**Which biaxial strain in the (010) plane gives Ni2PdIrSi4 (Pm) the strain normal to the plane we want?**

For Ni2PdIrSi4 (Pm), which biaxial strain in the (010) plane gives a strain normal to the plane of −1.719 %, within 0.300 %? I find out by running PBEsol calculations in VASP. You can choose among -2, -1, +1 and +2 %, since these are the settings at which runs can be done.

I start at −2 % and get 2.709 %.

The current result is too high. I use the fact that a crystal that is stretched in a plane usually gets thinner across it to choose the side, and run −1 %. The result is 1.374 %.

Drawing a straight line through the last two results, I expect the target near +1.3 %. I run the closest available setting, +1 %, and get −1.528 %.

The result lies within the tolerance, so I am done after three runs.